Which of 13 crystals of space group Fmmm has a formation energy of −0.23 eV/atom, within 0.02 eV/atom? The formation energy was calculated with PBE in SIESTA, one candidate at a time. The mean atomic mass of every candidate is already known and is listed below.

| candidate | mean atomic mass (u) |
|---|---|
| AlCuRh | 64.5 |
| Zr2CN | 52.1 |
| NbW2 | 153.5 |
| FeWB | 83.5 |
| AlCuIr | 94.2 |
| W2MoSi6 | 70.2 |
| Rb2As3 | 79.1 |
| TaW2Si6 | 79.7 |
| VMo4 | 86.9 |
| Fe2Co | 56.9 |
| NbW2Si6 | 69.9 |
| VW2Si6 | 65.2 |
| AgW2 | 158.5 |

For crystals of space group Fmmm, previous calculations suggest a simple rule: where the mean atomic mass is higher, the formation energy is mostly higher. The next candidate is picked accordingly.

First in line is TaW2Si6. Its formation energy is −0.36 eV/atom. Too low, so we looked for a higher mean atomic mass. The choice is VMo4, whose mean atomic mass is 86.9 u, and the result is −0.06 eV/atom. The last two results, joined by a straight line, suggest a mean atomic mass of about 82.8 u. The nearest candidate still available is FeWB at 83.5 u. It gives −0.18 eV/atom. The search aimed at −0.23 eV/atom and ends here without a hit. The results so far, together with the rule used to choose candidates, put the mean atomic mass of the wanted crystal between 79.7 u and 83.5 u. No untried candidate lies in that window. Of the crystals computed, FeWB came closest, with −0.18 eV/atom.